This section asks which of 15 crystals that contain boron reaches a formation energy of −0.290 eV/atom, to within 0.060 eV/atom. Candidates are calculated one by one with PBEsol in Quantum ESPRESSO.

The candidates are listed below together with their mean nearest-neighbour distance. Each value is taken from earlier calculations.

| candidate | structure | mean nearest-neighbour distance (Å) |
|---|---|---|
| BN | rock salt | 1.742 |
| CrB4 | Pnnm | 1.787 |
| FeCoNi2B2 | Fmm2 | 2.106 |
| Al3Ga2B3N8 | Pm | 1.702 |
| GaBAsP | Pmm2 | 2.138 |
| AlBBiAs | R3m | 2.247 |
| Al3GaB2N6 | P3m1 | 1.728 |
| Cr2AlB2 | Cmmm | 2.010 |
| GaB2PN2 | I-4m2 | 1.772 |
| LiGeBO4 | I-4 | 1.591 |
| Ti3AlB | Pm-3m | 2.290 |
| Sc4InBN6 | Cm | 1.960 |
| AlB2Sb3 | P3m1 | 2.354 |
| NiB | Cmcm | 1.934 |
| Al2InBP4 | P3m1 | 2.249 |

The choice of candidates rests on earlier results for crystals that contain boron. In these, the formation energy is mostly higher where the mean nearest-neighbour distance is larger.

The first calculation is for AlB2Sb3. It yields a formation energy of 0.363 eV/atom. Since the result lies above the target, a crystal with a smaller mean nearest-neighbour distance is taken next: FeCoNi2B2, at 2.106 Å, which gives −0.308 eV/atom. The target was −0.290 eV/atom, and this result lies within the tolerance. This crystal is therefore the one that was sought.